# Controlling the volume per atom of LaCu2 (P6/mmm) with the pressure

For LaCu2 (P6/mmm), we look for the pressure that brings the volume per atom to 18.686 Å³, allowing a tolerance of 0.060 Å³. Each run is a PBEsol calculation in SIESTA. Calculations can be run only at the settings 0, 1.5, 3, 4.5 and 6 GPa.

The first run, at 3 GPa, gives 19.008 Å³.

We know that pressure lowers the volume per atom. With the current value too high, this points to 6 GPa as the next setting, and the run there gives 18.455 Å³.

By a linear estimate through the last two runs, the target lies near 4.7 GPa. The run at 4.5 GPa, the nearest available setting, gives 18.727 Å³.

This value is close enough to the target, so the search is finished.